Calculations with PBE+D2 in ABINIT are used to identify, among 9 crystals of two elements, a crystal with a minimum direct gap of 1.07 eV, within 0.10 eV. Candidates are taken one at a time. The mean atomic mass of each candidate is already known and is listed below.

| candidate | structure | mean atomic mass (u) |
|---|---|---|
| Li2S | antifluorite | 15.3 |
| Rb2Te | antifluorite | 99.5 |
| BeS | wurtzite | 20.5 |
| BeTe | wurtzite | 68.3 |
| MoTe2 | R3m | 117.0 |
| InTe | P6_3/mmc | 121.2 |
| InSe | P6_3/mmc | 96.9 |
| Rb2Se | antifluorite | 83.3 |
| GaP | wurtzite | 50.3 |

Earlier results for crystals of two elements show that a higher mean atomic mass mostly goes with a smaller minimum direct gap. This tendency guided the choice of candidates.

For the first candidate, BeS, the minimum direct gap comes out as 5.13 eV.

To lower the result, a candidate with a higher mean atomic mass is selected: InTe (121.2 u), giving 0.60 eV.

By a straight line through the last two points, the target corresponds to a mean atomic mass of about 110.8 u. MoTe2, with 117.0 u, is the closest of the remaining crystals and gives 1.09 eV.

As the result lies within the tolerance, the search ended with this crystal.